At what share of Se replaced by S does the lattice parameter c of CdHgTeSe (R3m) reach 21.71 Å, to within 0.02 Å? We answer this with calculations using r2SCAN+D4 in the unnamed plane-wave code. The setting cannot be varied freely here, because results can be obtained at 0, 33.3, 66.7 and 100 % and at no other values.

Starting at 100 %, we find 21.55 Å. With the first setting taken from one end of the range, the value it gives is too low, and so the search can only continue in one direction. Moving on to 33.3 %, we obtain 21.79 Å. A linear estimate from the last two points puts the target at roughly 56 %, so the next run is at 66.7 %, the nearest setting we can use. It yields 21.67 Å. The search therefore ends without a setting that satisfies the tolerance. Between the neighbouring settings 33.3 % and 66.7 % the result passes through the target of 21.71 Å, but neither run lands close enough to it. The best we can offer is 66.7 %, with 21.67 Å. Interpolating linearly between the two results, we would expect to reach the target at about 56 %.